Target volume per atom in crystals of four elements: a candidate search

For 11 crystals of four elements, the aim is to find one with a volume per atom of 10.79 Å³ (tolerance 0.70 Å³). The volume per atom was obtained one candidate at a time, using HSE06 in the unnamed plane-wave code.

The known values of mean atomic mass for all candidates are given in the following table.

```
candidate            mean atomic mass (u)
Nb3VCN3 (P3m1)                      47.96
Al3NiCuPt (P4mm)                    66.38
Cu2ZnSnSe4 (I-42m)                  78.38
Ba2AgSbO6 (I4/m)                    60.03
Sr2ZnBiP (P2_1/m)                   96.11
Ti3Nb3SiGe2 (P-62m)                 66.18
Al2Ga4Sb3P3 (P3m1)                  65.92
Al2InSb2P (P3m1)                    73.88
LiAlCd2Se4 (I-42m)                  71.83
La2AlInO6 (R-3)                     51.56
LaLuGa2O6 (R32)                     54.93
```

Previous results on crystals of four elements were used as a guide. For these, a higher mean atomic mass has mostly been accompanied by a larger volume per atom. The search begins with Ti3Nb3SiGe2. Its volume per atom comes out as 16.04 Å³. As the result is above the target, LaLuGa2O6 was chosen next for its lower mean atomic mass (54.93 u). This gives 11.28 Å³. This crystal is thus the one that was sought, found after two runs.